The aim is to find the pressure at which the Poisson's ratio of NbP (I4_1md) reaches 0.285, within 0.001. Calculations with PBEsol in VASP are used to answer this. Runs can be performed at 0, 3, 6 and 12 GPa, and at no settings in between.

At 0 GPa, the first calculation gives a value of 0.264. The opening run sat at one end of the available settings, and the value it produced was too low. The remaining candidates all lie on one side, so 3 GPa comes next. Its result is 0.270. A linear estimate from the last two results places the target near 10.5 GPa, so the next run is at 12 GPa, the closest available setting. It yields 0.285. Since this falls within the tolerance, the search is finished.